Among 12 films with (11-20) faces that contain titanium, the one with a surface energy of 2.05 J/m², within 0.07 J/m², is sought. The surface energy is calculated for one candidate at a time, with PBEsol in GPAW.

The mean nearest-neighbour distance of each candidate is known from earlier calculations. The values are listed below.

\begin{tabular}{lrrr}
\hline
candidate & crystal structure & film & mean nearest-neighbour distance (Å) \\
\hline
Ti2Sn(11-20) & P6\_3/mmc & 9.4 Å & 2.7574 \\
TiS(11-20) & WC type & 6.4 Å & 2.3917 \\
TiAl(11-20) & WC type & 7.1 Å & 2.7235 \\
Ti2Pt2SiGe(11-20) & R3m & 8.3 Å & 2.4747 \\
HfTiC(11-20) & R3m & 4.7 Å & 2.0794 \\
TiRh(11-20) & R-3m & 10.2 Å & 2.5661 \\
TiSiC2(11-20) & R3m & 4.8 Å & 1.8755 \\
Ti(11-20) & hcp & 7.2 Å & 2.7219 \\
ZrTiC2(11-20) & R-3m & 6.4 Å & 2.0596 \\
TiMoC2(11-20) & R-3m & 4.5 Å & 2.0798 \\
TiNbC2(11-20) & R-3m & 4.6 Å & 2.1321 \\
TiTaC(11-20) & R3m & 6.2 Å & 2.0768 \\
\hline
\end{tabular}

Among films with (11-20) faces that contain titanium, a larger mean nearest-neighbour distance has mostly been found together with a lower surface energy. The choice of candidates is guided by this.

1. First, HfTiC(11-20) is calculated. The result is 3.00 J/m².
2. This is too high. So a crystal with a larger mean nearest-neighbour distance is taken next: Ti2Pt2SiGe(11-20), with 2.4747 Å. It gives 2.21 J/m².
3. The target is placed at a mean nearest-neighbour distance of about 2.5548 Å by a straight line. The nearest candidate left is TiRh(11-20), with 2.5661 Å. It gives 2.01 J/m².

With this crystal, the search is complete after three runs.